The target is a density of 6.33 g/cm³ (within 0.01 g/cm³) for TaSbO5 (P2/m). Calculations with PBE in Quantum ESPRESSO 7.5 locate the required biaxial strain in the (001) plane. Within this study, simulations are restricted to 0, +0.8, +1.6 and +2.4 %.

A first calculation at 0 % returns 6.45 g/cm³. Physical reasoning sets the next step: stretching a crystal usually lowers its density. As the value is too high, the search continues at +0.8 % and obtains 6.39 g/cm³.

Next comes +1.6 %, the setting closest to the linear estimate of about +1.60 %. It gives 6.33 g/cm³. The result agrees with the target of 6.33 g/cm³ within the tolerance, and the search is complete.